An elastic constant C11 of 56 GPa, within 10 GPa, is wanted from one of 13 crystals that contain barium. Calculations with PBEsol in VASP 6.6.1 test the candidates one after another.

Each candidate's mean nearest-neighbour distance, taken from earlier calculations:

| candidate | structure | mean nearest-neighbour distance (Å) |
|---|---|---|
| BaZr2PbO6 | P4/mmm | 2.250 |
| BaPbO3 | cubic perovskite | 2.324 |
| BaLiAs | P6_3/mmc | 2.908 |
| Ba2HfTiO6 | P4/mmm | 2.176 |
| BaFe2P2 | I4/mmm | 2.405 |
| BaHfS3 | P3m1 | 2.642 |
| BaZn | R-3m | 3.448 |
| Ba2CdWO6 | Fm-3m | 2.160 |
| Ba2TiSnO6 | Fm-3m | 2.160 |
| Ba2MgSO6 | Fm-3m | 1.969 |
| BaPbH6 | R-3m | 2.044 |
| BaSrNF | R3m | 2.646 |
| BaSrGe | half-Heusler | 3.359 |

For crystals that contain barium, earlier results show that a larger mean nearest-neighbour distance mostly goes with a lower elastic constant C11. This guides the choice.

We start with BaZr2PbO6, which gives 319 GPa.

We need to come down, so we choose BaZn, whose mean nearest-neighbour distance is larger, at 3.448 Å. This gives 49 GPa.

This crystal fits. No further candidate is needed.